Screening crystals of space group C2 by minimum direct gap

Target: a minimum direct gap of 0.9 eV, within 0.1 eV, among 9 crystals of space group C2. Candidates were calculated one by one with revPBE in Quantum ESPRESSO 7.5. The geometries used here come from an earlier relaxation with PBE.

Each candidate's mean atomic mass, already known, is given below.

| candidate | mean atomic mass (u) |
|---|---|
| CdHg2Te3 | 149.4 |
| TiSiO4 | 23.3 |
| LaTa2AlO8 | 54.6 |
| K4Na4SiGe3As8 | 54.7 |
| SnSiO4 | 35.1 |
| Si3Pb2C5 | 55.9 |
| ScInSi2O7 | 29.8 |
| SiGeO4 | 27.5 |
| HfSiO4 | 45.1 |

Among earlier results for crystals of space group C2, those with a higher mean atomic mass mostly have a smaller minimum direct gap, which guides the choice here.

We began with SnSiO4, which gives 3.1 eV. Too high. A higher mean atomic mass should help, so Si3Pb2C5 (55.9 u) comes next, giving 2.1 eV. That is too high, so next is a crystal with a higher mean atomic mass: CdHg2Te3, at 149.4 u. It gives 0.9 eV. This meets the target of 0.9 eV, so it is the crystal in question.